This section searches 11 crystals that contain germanium for a band gap of 4.895 eV ± 0.200 eV. Calculations use LAK in VASP, one candidate at a time. Input structures: relaxed with r2SCAN.

The candidates and their known mean atomic mass:

```
candidate    structure  mean atomic mass (u)
SiGeO4            P312                  27.5
ZrHfSiGe            Pm                  92.6
PdGe              Pnma                  89.5
SiGe       zinc blende                  50.4
Si7Ge               R3                  33.7
SiGeO4           P-6m2                  27.5
Si2GeSnO8           P1                  31.3
Si5GeN8             Cc                  23.2
ScGe2BiO6         Amm2                  49.5
GeO2          P4_12_12                  34.9
Ge2SnPb         Pmn2_1                 117.8
```

In earlier results for crystals that contain germanium, mean atomic mass and band gap mostly move in opposite directions: a higher mean atomic mass means a smaller band gap. This informs which candidate is tried.

For SiGe, the first candidate, the calculation gives 1.131 eV. Too low. Next candidate with a lower mean atomic mass: Si5GeN8 (23.2 u), result 5.235 eV. Above target. A candidate with a higher mean atomic mass is taken: SiGeO4 (P312), mean atomic mass = 27.5 u, giving 4.945 eV. This is the crystal being searched for, and the search ends.